Target: a maximum zone-centre phonon frequency without LO shift of 179.5 cm⁻¹ ± 7.0 cm⁻¹. Candidates: 10 crystals of space group P6/mmm. Method: LDA, the unnamed code, one candidate per run. Values of volume per atom from earlier calculations are given for all candidates in the table below.

\begin{tabular}{lr}
\hline
candidate & volume per atom (Å³) \\
\hline
ThCu2 & 18.02 \\
SrAu5 & 20.06 \\
ThNi2 & 17.11 \\
BaAu5 & 20.77 \\
Mn3Ge2Sn & 14.86 \\
RbAu5 & 20.57 \\
Ti & 15.84 \\
ThCd2 & 23.60 \\
Mn3Ge2Pb & 15.24 \\
ThAu2 & 21.46 \\
\hline
\end{tabular}

The choice is guided by earlier results for crystals of space group P6/mmm: in most of them, a larger volume per atom is accompanied by a lower maximum zone-centre phonon frequency without LO shift.

The calculation of ThAu2, as first candidate, yields 150.2 cm⁻¹. This is too low, so a crystal with a smaller volume per atom is taken next: SrAu5, with 20.06 Å³. It gives 192.5 cm⁻¹. The last two results, taken on a straight line, point to a volume per atom of about 20.49 Å³. The next candidate is therefore RbAu5 (20.57 Å³), giving 181.9 cm⁻¹. This is the crystal that was sought, and the search ends.